I sought the biaxial strain in the (001) plane at which the volume per atom of GeSiC2 (P-4m2) comes to 10.746 Å³ with a tolerance of 0.020 Å³, running LDA calculations in Quantum ESPRESSO at several settings. Calculations are available only at the following settings: -2.25, -1.5, -0.75 and 0 %.

At 0 %, the starting point, the result is 10.854 Å³. The search has so far produced a value that is too high. As stretching a crystal usually gives it more volume, the setting to try next is -0.75 %. Its result is 10.751 Å³. The result falls within the tolerance, and two runs were enough to reach it.